Finding the biaxial strain in its plane at which the electron affinity of GaSe (single layer) is 3.46 eV, within 0.04 eV, took several HSE06 calculations in VASP 6.6.1, which I describe below. The crystal structures themselves had been relaxed beforehand with PBEsol. The settings open to us are 0, +1, +2 and +4 %, and no other values can be run.

The first run, at 0 %, gave 3.29 eV.
Because the run at the end of the range already gave too low a value, the remaining candidates all lay on one side of it. Of those, +1 % was next, and it gave 3.49 eV.
Since this lies within the tolerance, the search was complete after two runs.
An interpolation between the runs puts exactly 3.46 eV at around +0.85 %.